Finding the strain along [010] under uniaxial stress that gives Al4SbAsP2 (Pmm2) a chosen mean nearest-neighbour distance

Using SevenNet-l3i5 in SevenNet, we search for the strain along [010] under uniaxial stress at which the mean nearest-neighbour distance of Al4SbAsP2 (Pmm2) comes to 2.454 Å, allowing a deviation of 0.001 Å. The setting must come from the list -2, -1, 0, +1 and +2 %, as these are the only values at which a run is possible.

The first run, at 0 %, gives 2.451 Å. So far the value is too low. Given that stretching a crystal usually moves its atoms apart, the search turns to +1 %, where the calculation yields 2.454 Å. This lies within the tolerance, and the search ends after two runs.